This search looks for the number of layers that brings the minimum direct gap of LuYCl6 (C2) to 5.462 eV, with a tolerance of 0.020 eV, using r2SCAN+D3(BJ)-ATM calculations run in the unnamed code. We were able to run the calculations at 1, 2, 3 and 4 layers, and at no other settings.

The initial setting is 4 layers, and it gives 5.324 eV.

The starting setting was at one end of the range, and the value it produced is too low. This leaves only settings on one side to try. We therefore continue with 2 layers, which yields 5.456 eV. With 5.456 eV at 2 layers, the target of 5.462 eV is reached within the tolerance after two runs.